## Fermi velocity of FeCoAgPb (F-43m) as a function of pressure

Search for the pressure that brings the Fermi velocity of FeCoAgPb (F-43m) to 3.778 ×10⁵ m/s, within 0.100 ×10⁵ m/s. The values are calculated with PBE in FLEUR. The calculations can be done at 0, 3, 6 and 12 GPa and at no other setting.

The search begins at 0 GPa, with a result of 2.969 ×10⁵ m/s.

A value that is too low at an end setting leaves one direction open. The search takes that direction. 6 GPa gives 3.512 ×10⁵ m/s.

Go further in the same direction. At 12 GPa, the result is 3.993 ×10⁵ m/s.

The target of 3.778 ×10⁵ m/s sits between two neighbouring settings, 6 GPa and 12 GPa. Neither result is within the tolerance. The best available choice is 12 GPa, which gives 3.993 ×10⁵ m/s. A linear estimate places the target at about 9.3 GPa.